The strain along [001] under uniaxial stress is sought at which Ag3Sb (Pmm2) has a transverse strain of 0.386 %, within 0.080 %, using calculations with optB88-vdW in CP2K. Runs could be performed at -2, -1, +1 and +2 % and at no other settings.

The first run, at -2 %, gives 0.897 %.

The value so far is too high. Since a crystal that is stretched in one direction usually shrinks across it, the next setting is +1 %, which gives -0.397 %.

By a linear estimate from the last two runs, the target lies at about -0.8 %. The nearest setting, -1 %, yields 0.441 %.

This is close enough to the target, and three runs suffice.